**Finding among crystals that contain selenium a crystal with a given minimum direct gap**

To find which of 13 crystals that contain selenium reaches a minimum direct gap of 1.62 eV within 0.06 eV, the candidates are calculated in turn with SCAN in VASP. The calculations start from structures that were relaxed earlier with r2SCAN.

The search is guided by the mean atomic mass, which is known for each candidate and listed here.

```
candidate,mean atomic mass (u)
Mg2SeS (Cm),39.9
Cd7Te5SeS (Cm),109.7
Sc2GeTe2Se2 (I-4m2),82.2
K5NaSe3 (P-62m),50.6
LaSc3Se6 (Imm2),74.8
Zn3Te2Se (P3m1),88.4
Ta3VSe10 (Amm2),98.8
Al2CuAsSe2 (I-4m2),58.4
Zr3TiSe2O6 (Pm),48.0
ZnCd3Te3Se (R3m),108.0
SiGeSnSe6 (Cc),77.0
Zn4Te3Se (I-42m),90.4
LiInSe2 (I-42d),69.9
```

Earlier results for crystals that contain selenium show that those with a higher mean atomic mass mostly have a smaller minimum direct gap. The next candidate is chosen with this in mind.

The search begins with ZnCd3Te3Se, which gives 0.68 eV. The result is below the target. The search therefore moves to a crystal with a lower mean atomic mass, Sc2GeTe2Se2 (82.2 u), which gives 0.61 eV. The value for Sc2GeTe2Se2 went in the wrong direction, despite what the mean atomic mass suggested. The mean atomic mass alone does not fix the result, so the search carries on. To bring the value up, the next candidate should have a lower mean atomic mass. The choice is K5NaSe3, at 50.6 u, which gives 1.58 eV. This value matches 1.62 eV within the tolerance, so this crystal is the one that was looked for.